This section determines the strain along [100] under uniaxial stress at which Al2Ga2As3P (Cm) attains a uniaxial stress of 2.6 GPa, within 0.3 GPa, using PBEsol calculations carried out in Quantum ESPRESSO. Calculations are available at -2, -1, +1 and +2 % and at no other settings.

Starting at -2 % gives a value of -2.6 GPa.

It is known that more stretching needs more tensile stress. Given a value that is too low, the search turns to -1 %, where the result is -1.3 GPa.

According to a straight line through the two most recent results, the target lies at about +2.0 %. Since the nearest setting available is +2 %, the next run is made there and gives 2.6 GPa.

Here the result agrees with the target of 2.6 GPa to within the tolerance, and the search closes after three runs.